Starting from 12 single layers, candidates were calculated one by one with HSE06@PBE in GPAW to find one with an ionisation energy of 7.10 eV, within 0.10 eV. The crystal structures had been relaxed with PBEsol before these calculations.

The band gap of each candidate was known from earlier calculations and is listed below.

```
candidate   band gap (eV)
Na2SnH6Se6          2.872
Bi4Sb2TeS8          1.207
PbPS3               2.865
ZnPbCl6             3.023
As2O3               5.463
ZrIN                1.710
ZrCl2               1.543
BiSb3Te4S2          1.145
HfSn2S6             2.002
ZnSiCl6             5.362
CaAl2S4             2.861
Bi6Te6Se2S          1.413
```

Among single layers, a larger band gap mostly went with a higher ionisation energy in earlier results, and the search made use of this.

BiSb3Te4S2 was taken as the first candidate. Its ionisation energy was 5.18 eV. This was too low, so a crystal with a larger band gap came next: ZnPbCl6, with a band gap of 3.023 eV. It gave 9.00 eV. The straight line through the two latest results met the target at a band gap of about 2.089 eV, and HfSn2S6, at 2.002 eV, was the nearest candidate left. It gave 7.43 eV. A linear estimate from the last two results placed the target near a band gap of 1.787 eV. The closest remaining candidate was ZrIN, at 1.710 eV, which gave 5.53 eV. No crystal was found. Over four runs, the computed values, together with the search rule, narrowed the expected band gap to the range from 1.710 eV to 2.002 eV. No untried candidate lay in this range. The closest computed value was 7.43 eV, for HfSn2S6.